We look for the strain along [001] under uniaxial stress that brings the mean nearest-neighbour distance of Sc4InN5 (Immm) to 2.2246 Å, allowing a deviation of 0.0006 Å. Each run uses PBEsol in Quantum ESPRESSO. Keep in mind that the crystal can be computed at -1.2, 0, +1.2 and +2.4 % only.

At 0 %, the first calculation gives 2.2190 Å. The value so far is too low. Since stretching a crystal usually moves its atoms apart, the next setting to try is +2.4 %, which gives 2.2265 Å. With the target somewhere between the results at 0 % and +2.4 %, the next setting is +1.2 %, lying between them. This gives 2.2250 Å. No more runs are needed, since this result is within the tolerance of the target. An interpolation between the runs places exactly 2.2246 Å at about +1.12 %.